Among 11 crystals with the antifluorite structure, we seek one whose isotopically pure lattice thermal conductivity at 300 K is 8.87 W/(m K), to within 0.40 W/(m K). Runs in UPET with PET-MAD-S 1.6 give the isotopically pure lattice thermal conductivity at 300 K candidate by candidate.

The following list shows the mean atomic mass, known for all candidates.

```
candidate  mean atomic mass (u)
Na2S                      26.01
Mg2Si                     25.56
Li2Se                     30.95
K2S                       36.75
Ca2Si                     36.08
Na2Te                     57.86
Na2O                      20.66
Rb2Te                     99.51
Li2Te                     47.16
Sr2Si                     67.78
Rb2Se                     83.30
```

The choice follows a trend seen in earlier results for crystals with the antifluorite structure. Those with a higher mean atomic mass mostly have a lower isotopically pure lattice thermal conductivity at 300 K.

The first candidate is K2S, with an isotopically pure lattice thermal conductivity at 300 K of 3.97 W/(m K). The result stays under the target. The next candidate, Na2O, has a lower mean atomic mass (20.66 u) and gives 9.75 W/(m K). By a straight line through the last two results, the target lies near a mean atomic mass of 23.11 u. Closest among those left is Mg2Si with 25.56 u, and it gives 12.19 W/(m K). Against the rule of thumb, Mg2Si lands further from the target. The mean atomic mass is clearly not the only factor. Since the value is too high, we choose Ca2Si, whose mean atomic mass is higher at 36.08 u. Its result is 8.80 W/(m K). After four runs, Ca2Si gives 8.80 W/(m K) and meets the target of 8.87 W/(m K).